Finding the biaxial strain in the (001) plane that gives Si (diamond) a target maximum zone-centre phonon frequency without LO shift

The goal is the biaxial strain in the (001) plane that brings the maximum zone-centre phonon frequency without LO shift of Si (diamond) to 514.34 cm⁻¹, within 1.00 cm⁻¹. We calculate with LDA in CP2K. A run is possible at -2, -1, 0, +1 and +2 %, and at no setting in between or beyond.

At 0 %, the first calculation yields 519.76 cm⁻¹.

Since the value is too high and one run gives no direction, the next run goes to +1 %. It returns 514.16 cm⁻¹.

The target, 514.34 cm⁻¹, is reached within the tolerance, and the search stops.